The task is to find, among 12 crystals of four elements, a crystal with a maximum zone-centre phonon frequency without LO shift of 1317.13 cm⁻¹, give or take 20.00 cm⁻¹. We compute the candidates one by one with PET-OMAD-S in UPET 0.3.1.

Earlier calculations give the volume per atom of each candidate. They are listed below.

| candidate | volume per atom (Å³) |
|---|---|
| AlGaHgTe4 (I-4) | 31.49 |
| AlGa3Bi3P (Cm) | 28.36 |
| ZrTi2WN2 (Amm2) | 12.83 |
| TaNbSiGe (Pmm2) | 16.14 |
| Cd6Te3Se2S (P3m1) | 30.51 |
| NbWSi2Ge2 (Amm2) | 14.62 |
| GaIn3AsN3 (Amm2) | 17.14 |
| WSnH2O6 (R-3) | 8.87 |
| Cu2HgGeS4 (I-42m) | 19.43 |
| ScInPN (P3m1) | 19.12 |
| Ge4SnPb4C (R3m) | 28.28 |
| BaCaPI (Pmm2) | 44.43 |

Among crystals of four elements, volume per atom and maximum zone-centre phonon frequency without LO shift mostly move in opposite directions: a larger volume per atom tends to mean a lower maximum zone-centre phonon frequency without LO shift. This guides our choice.

1. We start with ZrTi2WN2, which gives 679.75 cm⁻¹.
2. The value is below the target. We move to a smaller volume per atom and try WSnH2O6 (8.87 Å³), which gives 1324.84 cm⁻¹.

The result meets the target of 1317.13 cm⁻¹, so this is our crystal.